**Finding a crystal with a chosen effective hole mass among crystals of three elements**

Here 8 crystals of three elements are checked one at a time for an effective hole mass of 1.54 mₑ, to within 0.05 mₑ, using PBEsol in the unnamed plane-wave code. Here is the band gap of each candidate, from earlier calculations.

<table>
<tr><th>candidate</th><th>structure</th><th>band gap (eV)</th></tr>
<tr><td>Sn2SeS3</td><td>R-3m</td><td>0.630</td></tr>
<tr><td>Na2WO4</td><td>spinel</td><td>4.979</td></tr>
<tr><td>LaSbO3</td><td>R3m</td><td>3.470</td></tr>
<tr><td>Ag8S3O</td><td>F-43m</td><td>1.144</td></tr>
<tr><td>ScAgS2</td><td>P-42_1m</td><td>0.710</td></tr>
<tr><td>Rb4PdPt</td><td>R-3m</td><td>0.970</td></tr>
<tr><td>Hf3Si3N8</td><td>R3</td><td>2.705</td></tr>
<tr><td>Zr4SeO7</td><td>Pmm2</td><td>1.159</td></tr>
</table>

We can use a trend seen before in crystals of three elements: a larger band gap mostly comes with a larger effective hole mass. It points to the next candidate.

We start with Ag8S3O and get 0.50 mₑ. The value falls short, so we pick Hf3Si3N8, with a larger band gap of 2.705 eV. Its result is 1.55 mₑ. This is the one. No further candidates are needed.